To find the biaxial strain in the (001) plane that gives ZnSnAs2 (I-42d) a strain normal to the plane of 0.985 % within 0.100 %, I ran a series of optPBE-vdW calculations with VASP. I could run the calculations only at the following settings: -1, -0.5, +0.5 and +1 %.

I began at -0.5 %, which gave 0.505 %. The last result was too low, and because a crystal that is stretched in a plane usually gets thinner across it, the following run used -1 %. It returned 0.986 %. This falls within the tolerance, and the search was complete. Between the runs, the value of 0.985 % would be met exactly at roughly -0.999 %.